Searching crystals of four elements for a target effective electron mass

Task: find which of 11 crystals of four elements has an effective electron mass of 0.38 mₑ within 0.01 mₑ, calculating the effective electron mass with LAK in VASP 6.6.1 for one candidate at a time. All structures had been relaxed with PBE first. Known band gaps of the candidates, from earlier calculations:

```
candidate          band gap (eV)
Sc2AlInO6 (Cm)              3.97
SrPbS2O6 (Pm)               4.16
YAl2InO6 (R32)              3.12
Ba2CaSn3O9 (Amm2)           1.80
Ba2CaHf3O9 (Amm2)           4.39
HfSi2SnO8 (I-4m2)           3.64
Al3Ga3AsP5 (Pmm2)           2.11
ZrSi4GeN8 (I-4)             3.11
YSc2Al3N6 (C2/m)            1.54
Ca2ZrSnO6 (Amm2)            3.45
YPb2BiO6 (Fm-3m)            2.48
```

Guide: for crystals of four elements, earlier results show a larger effective electron mass mostly where the band gap is larger.

The first run, for Ba2CaHf3O9, gives 0.65 mₑ. To come down, the search turns to a smaller band gap: YAl2InO6 (band gap 3.12 eV) yields 0.38 mₑ. This is the crystal sought. The search took two runs.